Using Quantum ESPRESSO with PBEsol, candidates from 8 crystals of space group R3m that contain oxygen are calculated one by one until one has a maximum zone-centre phonon frequency without LO shift of 732 cm⁻¹ within 10 cm⁻¹.

Listed below is the bulk modulus for each candidate, taken from earlier calculations.

```
candidate	bulk modulus (GPa)
MgSc2O4	150.64
MgCdO2	107.77
CsBrO3	17.79
HfSnO3	131.41
ScZnInO4	154.98
CsClO3	15.59
TlNO3	17.53
InAsO3	82.37
```

Earlier results for crystals of space group R3m that contain oxygen show that those with a higher bulk modulus mostly have a lower maximum zone-centre phonon frequency without LO shift. This guides the choice.

1. For ScZnInO4, the first candidate, the maximum zone-centre phonon frequency without LO shift is 618 cm⁻¹.
2. Since the result falls short of the target, HfSnO3 follows, with a lower bulk modulus of 131.41 GPa, and yields 595 cm⁻¹.
3. Against expectation, HfSnO3 lands further from the target. Clearly bulk modulus alone does not decide, and the search continues. With the value too low, MgCdO2 is tried next for its lower bulk modulus of 107.77 GPa. Result: 550 cm⁻¹.
4. Contrary to the rule of thumb, MgCdO2 takes the result away from the target, showing that bulk modulus is not the whole story. Searching continues. With the value too low, InAsO3 is tried next for its lower bulk modulus of 82.37 GPa. Result: 733 cm⁻¹.

This crystal is the one sought, matching 732 cm⁻¹. The search ends after four runs.